# Target lattice parameter c of MgZn4O5 (Cm): determination of the share of Zn replaced by Cd

At which share of Zn replaced by Cd does the lattice parameter c of MgZn4O5 (Cm) reach 8.1819 Å, within 0.0400 Å? Calculations with SevenNet-0 in SevenNet 0.13.0 answer this. The choice of setting is restricted to 0, 25, 50, 75 and 100 %.

Starting at 0 % gives 8.0087 Å. The first run used an extreme setting and gave a value that is too low, which leaves settings on one side only. The next is 50 %, giving 8.3876 Å. A linear estimate from the last two runs puts the target near 23 %. The closest setting available is 25 %, which gives 8.1879 Å. The result is within the tolerance, so the search stops here, after three runs.